## Crystals that contain vanadium with a prescribed maximum zone-centre phonon frequency without LO shift

Among 11 crystals that contain vanadium, the one sought has a maximum zone-centre phonon frequency without LO shift of 762.08 cm⁻¹, allowing 20.00 cm⁻¹. Its maximum zone-centre phonon frequency without LO shift is obtained candidate by candidate with SevenNet-0 in SevenNet. From earlier calculations, the mean nearest-neighbour distance of every candidate is already known:

```
candidate  structure  mean nearest-neighbour distance (Å)
Hf3VC4         Pm-3m                                 2.28
Li2VFeS4        C2/m                                 2.39
TiVCo2          Pmm2                                 2.49
HfVMnOs        F-43m                                 2.69
HfTaVC2          R3m                                 2.16
V4N            Pm-3m                                 2.10
Nb2VW3          Cmmm                                 2.68
HfTi2VO8        Cmm2                                 1.94
ThVB4           Cmmm                                 2.03
ZrTiV2O8        C222                                 1.94
VFeCoNi         Pmmm                                 2.45
```

For crystals that contain vanadium, earlier results show that the maximum zone-centre phonon frequency without LO shift is mostly lower where the mean nearest-neighbour distance is larger. This rule guides which candidate comes next.

The first candidate is TiVCo2, with a maximum zone-centre phonon frequency without LO shift of 222.09 cm⁻¹. With the result too low, HfTi2VO8 is chosen for its smaller mean nearest-neighbour distance of 1.94 Å. It returns 761.31 cm⁻¹. Here the crystal that was looked for is found, and no further candidates are needed.